## Screening crystals that contain carbon by density

Calculations with LDA in VASP are run on 9 crystals that contain carbon, one after the other, until one has a density of 4.64 g/cm³ within 0.40 g/cm³. The table below gives the known mean atomic mass for each candidate.

| candidate | structure | mean atomic mass (u) |
|---|---|---|
| Hf5TaSi2C4 | P-3m1 | 98 |
| Mo6C5 | C2/m | 58 |
| B2SeC | I-42d | 28 |
| MgNi3C | Pm-3m | 42 |
| W2C | P-31m | 127 |
| Si3Sn2C | P3m1 | 56 |
| Hf2Ti2CN | I-4m2 | 80 |
| Hf4CN3 | Pm-3m | 96 |
| CoCuBC | Amm2 | 36 |

The choice is guided by earlier results for crystals that contain carbon. In these, the density is mostly higher where the mean atomic mass is higher.

We start with Mo6C5, which gives 8.80 g/cm³. The result exceeds the target. We move to B2SeC, with a lower mean atomic mass of 28 u, and get 4.89 g/cm³. This crystal matches the target. No further candidates are needed.